ZnS (zinc blende): adjusting pressure to obtain a required volume per atom

The aim is to find the pressure at which ZnS (zinc blende) attains a volume per atom of 18.2 Å³ (tolerance 0.1 Å³). Calculations with LDA in CP2K are used to answer this. Results can be obtained at 0, 2.5, 5, 7.5 and 10 GPa. Intermediate or additional settings are not available.

Starting at 0 GPa, the value obtained is 18.7 Å³. At this stage the result is too high. It is known that pressure lowers the volume per atom. The search therefore moves to 5 GPa, where the value is 17.8 Å³. A linear estimate from the last two results places the target near 2.8 GPa. At 2.5 GPa, the closest setting available, the value is 18.2 Å³. The target is thereby reached within the tolerance, which ends the search after a total of three runs.